Which of 12 crystals that contain aluminium has a formation energy of -2.091 eV/atom, within 0.050 eV/atom? To answer this, the formation energy was calculated for one candidate at a time with PBE in VASP.

From earlier calculations, the volume per atom is already known for every candidate. These values are collected below.

```
candidate    structure  volume per atom (Å³)
Al2Ga3InAs6       P3m1                  24.6
AlGa3O6            R-3                   9.8
TiAl3           I4/mmm                  15.9
YSc2Al3N6           Cm                  11.1
Y3Al7Fe4          Immm                  17.1
Ga3AlAs4          P3m1                  23.7
ScAl3N4          P-43m                  11.6
Al2GaBr9         P-3m1                  33.7
Al5Sb4As          Imm2                  28.8
Al8Co2NiPt        P422                  14.7
TmMnAl9       P6_3/mmc                  17.5
AlIn4AsP4         Imm2                  25.8
```

In earlier results for crystals that contain aluminium, a larger volume per atom usually came with a higher formation energy. Candidates were selected with this in mind. To begin, AlIn4AsP4 is taken, giving a formation energy of -0.294 eV/atom. As the value is above the target, AlGa3O6 is chosen next for its smaller volume per atom of 9.8 Å³, and it gives -2.106 eV/atom. Because this result lies within the tolerance, this crystal is the one sought, identified after two runs.